### Selecting from crystals that contain indium by band gap

Aim of this series: pick out, from 13 crystals that contain indium, a crystal with a band gap of 1.372 eV within 0.050 eV, calculating one candidate at a time with PBE+D3(BJ) in SIESTA 5.4.2. Values of volume per atom from earlier calculations, one per candidate:

```
candidate,volume per atom (Å³)
AlGa3In2P6 (P3m1),22.4
GaIn2SbP2 (P3m1),27.1
In2SeS (P3m1),28.0
ZnIn2Se4 (Ama2),27.1
AlInCu2O4 (P-3m1),12.0
In2Si2O7 (C2/m),12.3
InSb (zinc blende),35.5
AlGaIn2As4 (Pmm2),26.0
GaIn3As4 (P-43m),27.6
ZnIn2S4 (spinel),21.6
InAgO2 (R-3m),15.2
InSb (wurtzite),35.5
InN (wurtzite),16.2
```

The next candidate was chosen using earlier results for crystals that contain indium, in which a larger volume per atom mostly came with a smaller band gap.

The first crystal calculated was InSb (wurtzite), with a result of 0.000 eV. Below target, so the search went to ZnIn2S4, whose volume per atom of 21.6 Å³ is smaller. Result: 1.359 eV. That matched the target of 1.372 eV within the tolerance, and the search among crystals stopped here.